**Selecting from films with (111) faces by surface energy**

Target: a surface energy of 2.007 J/m² ± 0.050 J/m², sought among 14 films with (111) faces. Each candidate is a separate EAM calculation in LAMMPS 22 Jul 2025. Previous calculations supply the mean nearest-neighbour distance of each candidate, shown in the table that follows.

```
candidate   crystal structure    film  mean nearest-neighbour distance (Å)
MgAg3(111)         Cu3Au type   4.7 Å                                 2.81
Co3W(111)          Cu3Au type   6.2 Å                                 2.54
Ru(111)                   fcc  13.2 Å                                 2.71
Au3Pd(111)         Cu3Au type   4.7 Å                                 2.72
Al(111)                   fcc  14.0 Å                                 2.86
Co3Cu(111)         Cu3Au type   4.1 Å                                 2.47
Fe(111)                   bcc   4.1 Å                                 2.44
Au3Pt(111)         Cu3Au type   4.7 Å                                 2.66
CuAu3(111)         Cu3Au type   4.6 Å                                 2.62
Pt(111)                   fcc   9.2 Å                                 2.68
Pd(111)                   fcc  15.9 Å                                 2.72
Co3Ag(111)         Cu3Au type   4.3 Å                                 2.48
NiAu3(111)         Cu3Au type   6.9 Å                                 2.71
FePd3(111)         Cu3Au type   4.5 Å                                 2.64
```

Among films with (111) faces, a larger mean nearest-neighbour distance has mostly gone with a lower surface energy in earlier results. The search used this as a guide.

CuAu3(111) is calculated first and gives 1.283 J/m². As the result falls short of the target, the next candidate has a smaller mean nearest-neighbour distance. Co3Cu(111) (2.47 Å) yields 1.847 J/m². The value is below the target, so Fe(111) is chosen for its smaller mean nearest-neighbour distance of 2.44 Å. Its result is 2.010 J/m². The result lies within the tolerance, which makes this the crystal being looked for.